## Setting the mean nearest-neighbour distance of WS2 (P6_3/mmc) through the biaxial strain in the (0001) plane

The goal is a mean nearest-neighbour distance of 2.404 Å for WS2 (P6_3/mmc), within 0.001 Å. We look for the biaxial strain in the (0001) plane that gives it. The runs use MACE-MPA-0+D3(BJ) in MACE. The catch is that runs exist for -0.75, 0, +0.75 and +1.5 % and for nothing in between.

Start with 0 %. The value comes out at 2.408 Å. Right now we are too high. From physics, stretching a crystal usually moves its atoms apart. So the next run should use -0.75 %. That run gives 2.404 Å. This meets the target 2.404 Å within the tolerance. No more runs are needed.